Finding the strain along [001] under uniaxial stress that gives NiPdSi2 (Pmm2) the wanted volume per atom

We look for the strain along [001] under uniaxial stress at which NiPdSi2 (Pmm2) has a volume per atom of 12.67 Å³, within 0.01 Å³, and run PBEsol calculations in VASP 6.6.1 to find it. The workflow accepts only -2.25, -1.5, -0.75 and 0 % as settings, so the answer has to come from this list.

We start at 0 % and get 12.70 Å³.

So far the result is too high. We know that stretching a crystal usually gives it more volume, so the next run uses -0.75 % and gives 12.67 Å³.

With this result inside the tolerance, the search is complete.